Using PBE in Quantum ESPRESSO, we calculate the shear modulus of candidates from a set of 15 crystals that contain silver, one at a time, until one lies within 2.0 GPa of 36.4 GPa.

For each candidate, the formation energy is known from previous calculations:

```
candidate   structure  formation energy (eV/atom)
KAgSiF6         F-43m                     -2.6472
AgBF4            Cmcm                     -2.2889
Al2CuAg          P2/m                     -0.0516
AgAu           P4/mmm                     -0.0592
K4Ag2SbAs        Amm2                     -0.4093
Ag2O            Pn-3m                     -0.0853
AgPt           P4/mmm                      0.0540
CoAg           P4/nmm                      0.2278
Li4AgCl5       I4/mmm                     -1.5538
AgMo3      Cu3Au type                      0.4081
CoAg3      Cu3Au type                      0.3615
K2InAgCl6       Fm-3m                     -1.3611
K2AlAgCl6       Fm-3m                     -1.5231
LiAgO          P4/mmm                     -0.9044
LiAgF2           P3m1                     -1.9148
```

Among crystals that contain silver, a higher formation energy mostly goes with a higher shear modulus, according to earlier results. That helps us decide which candidate to try.

The search begins with AgPt. Its shear modulus is 41.6 GPa. That is too high, so we move to a crystal with a lower formation energy: Ag2O, at -0.0853 eV/atom. It gives 1.5 GPa. To bring the result up, we choose Al2CuAg, whose formation energy of -0.0516 eV/atom is higher. Its result is 29.9 GPa. The search stops here with no hit. Judging from the results and the selection rule, the formation energy of the wanted crystal should lie between -0.0516 eV/atom and 0.0540 eV/atom, and no candidate left on the list has a formation energy in that window. For reference, the nearest value came from AgPt: 41.6 GPa.